# How the pressure must be set to reach the wanted minimum optical phonon frequency in LiZnAs (half-Heusler)

We seek the pressure at which LiZnAs (half-Heusler) has a minimum optical phonon frequency of 182.95 cm⁻¹ (tolerance 3.00 cm⁻¹). The minimum optical phonon frequency is calculated with PBEsol, using GPAW. Calculations can only be run at the following settings: 0, 4, 8, 12 and 16 GPa.

At 12 GPa the result is 231.29 cm⁻¹. The value is above the target. With a single run the direction is unknown, so we try 4 GPa, which gives 201.63 cm⁻¹. A straight line through the two latest results meets the target near -1.0 GPa, so the next run is at 0 GPa: 182.88 cm⁻¹. That lies within the tolerance, and the search is complete after three runs.